The search concerns Cu2AuSn (Pmmn): which shear strain between [001] and [010] gives a mean nearest-neighbour distance of 2.6893 Å, within 0.0005 Å? It is carried out with PBEsol in VASP. No settings other than 0, +1.12, +2.25 and +3.38 % are available for runs.

At 0 %, the first result is 2.6922 Å.

The result from the first run, made at one end of the settings, is too high. The search is thus confined to one side, and +1.12 % follows. The value obtained is 2.6890 Å.

The target of 2.6893 Å is met within the tolerance. The search is complete after two runs.